The task: find the pressure at which Pd (fcc) has a change in volume per atom of −6.63 %, within 0.30 %. We calculate with PBEsol in the unnamed plane-wave code. Runs are available at 5, 10, 15 and 20 GPa and at no other setting, so the answer must be one of these.

We start with 5 GPa and obtain −2.27 %.
Our first choice is the setting at one end of the range, and the result is too high. Only one side is left to search. We continue with 15 GPa, which gives −6.02 %.
That brings us closer without reaching the target. We go further, to 20 GPa, which gives −7.60 %.
The search ends without a match. Between the neighbouring settings 15 GPa and 20 GPa the result crosses −6.63 %, yet both miss the tolerance. 15 GPa gives the nearest value, −6.02 %, and the crossing lies at about 16.9 GPa by linear interpolation.